For ZrHf2TaSe8 (P2/m), the strain along [010] under uniaxial stress is sought at which the uniaxial stress equals 0.54 GPa within 0.10 GPa. The search uses PBE+D3(BJ) as implemented in GPAW 26.7.0. The available runs are restricted to -1, -0.5, +0.5 and +1 %.

At +1 %, the starting point, the result is 1.10 GPa.

It is known that more stretching needs more tensile stress. With the present value too high, the search therefore moves to +0.5 %, which returns 0.54 GPa.

The target is reached to within tolerance, and the search ends.